Which number of layers brings the electron affinity of LuYCl6 (C2) to 3.16 eV? We accept anything within 0.01 eV. To find out, we run r2SCAN+D3(BJ)-ATM in the unnamed plane-wave code. The catch is that runs exist for 1, 2, 3 and 4 layers and for nothing in between.

At 1 layer, the first run gives 3.05 eV.

At the extreme setting used first, the computed value is too low. The remaining settings lie on a single side, and 2 layers is taken next. It gives 3.16 eV.

This meets the target 3.16 eV within the tolerance. No more runs are needed.